This search looked for the pressure that gave BaNbAl2O6 (I-42m) a volume per atom of 10.26 Å³, within 0.02 Å³. The volume per atom was calculated with r2SCAN, using VASP 6.6.1. We were able to run the calculations at 0, 2, 4 and 6 GPa and at no other settings.

The first run, at 0 GPa, gave 10.57 Å³. At this point the value was too high. From physics, pressure lowers the volume per atom. Following this, 4 GPa was run next and gave 10.36 Å³. A straight line through the last two runs reached the target at about 5.9 GPa. The nearest available setting was 6 GPa, which gave 10.27 Å³. This met the target of 10.26 Å³ within the tolerance, so the search was complete.